The goal was to find, among 12 crystals that contain magnesium, a crystal with a minimum direct gap of 2.602 eV, give or take 0.200 eV. Candidates were calculated one by one with PBE+D3(BJ) in CP2K 2026.2. The calculations started from structures that had already been relaxed with PBEsol.

For each candidate, the mean atomic mass was known beforehand:

```
candidate	mean atomic mass (u)
K2MgCl4 (I4/mmm)	35
MgZn3O4 (Cm)	36
MgSiN2 (I-42d)	20
Mg2AsI (R3m)	63
MgZnCdTe3 (P3m1)	97
Mg2ZnCdO4 (Pmm2)	36
Mg2Zn3O5 (R3m)	32
Mg2P2O7 (C2/m)	20
MgCO3 (R-3c)	17
Mg3Se2S (I-4m2)	44
Mg2Zn2Te3S (Pm)	74
MgZn3CdSe5 (R3m)	73
```

This rule held for crystals that contain magnesium in earlier results: those with a higher mean atomic mass mostly had a smaller minimum direct gap. It shaped the order of the search. The first candidate was MgZn3CdSe5, with a minimum direct gap of 0.997 eV. Since the value was below the target, Mg3Se2S was tried next, with a lower mean atomic mass of 44 u. The result was 2.663 eV. The match was close enough to 2.602 eV, and the search among the crystals ended with this one.